### Finding the share of Te replaced by Se that gives CdCu2SiTe4 (Aem2) a chosen lattice parameter b

Here we search for one setting. What share of Te replaced by Se brings the lattice parameter b of CdCu2SiTe4 (Aem2) to 8.5920 Å? We accept any result within 0.0300 Å. The runs use the unnamed code with PBEsol. Runs are possible at 0, 12.5, 62.5, 87.5 and 100 %, and at no other setting.

We begin with a run at 87.5 %. It returns 8.1177 Å.

The value is below the target. With a single point we cannot yet see the direction. We try 100 %. The result is 8.0343 Å.

Draw a straight line through the last two runs. It reaches the target at about 16 %. The nearest available setting is 12.5 %. It gives 8.5876 Å.

That meets the target of 8.5920 Å. The answer is 12.5 %, with 8.5876 Å. It took three runs.